Matching a wanted change in volume per atom across chlorine-doped crystals

The task is to find, among 10 chlorine-doped crystals, a crystal whose change in volume per atom is 2.136 % within 0.300 %. Each candidate is calculated in turn with PBE, using VASP.

Previous calculations supply the distance to the site's neighbours for all candidates. They are collected in the following table.

```
candidate,crystal structure,defect,mean distance to neighbours (Å)
Mg5ZnO6,C2/m,"Cl-doped, cell of 24 atoms",2.4058
SnO2,P4_2/mnm,"Cl-doped, cell of 24 atoms",2.4981
Te,P3_121,"Cl-doped, cell of 27 atoms",2.9215
Zn2SeS,R3m,"Cl-doped, cell of 28 atoms",2.6362
HfTaC2,R-3m,"Cl-doped, cell of 28 atoms",2.5345
ZnHgS2,P3m1,"Cl-doped, cell of 36 atoms",2.8204
Bi2SeO2,I4/mmm,"Cl-doped, cell of 25 atoms",3.6043
Cs2InAgBr6,I4/mmm,"Cl-doped, cell of 30 atoms",2.7397
ZnCd3S4,P-43m,"Cl-doped, cell of 32 atoms",2.7756
ZnS,zinc blende,"Cl-doped, cell of 32 atoms",2.6130
```

Among chlorine-doped crystals, a larger distance to the site's neighbours mostly goes with a smaller change in volume per atom, as earlier results show. The search uses this to pick candidates.

For the first candidate, Cl-doped Cs2InAgBr6, the result is −0.663 %. The value falls short of the target. A crystal with a smaller distance to the site's neighbours is next, Cl-doped Mg5ZnO6 with 2.4058 Å, and it gives 9.407 %. Joining the last two results by a straight line gives a distance to the site's neighbours of about 2.6469 Å. Among those left, Cl-doped Zn2SeS, at 2.6362 Å, is nearest. Its result is 2.043 %. This is the crystal sought. It was found after three runs.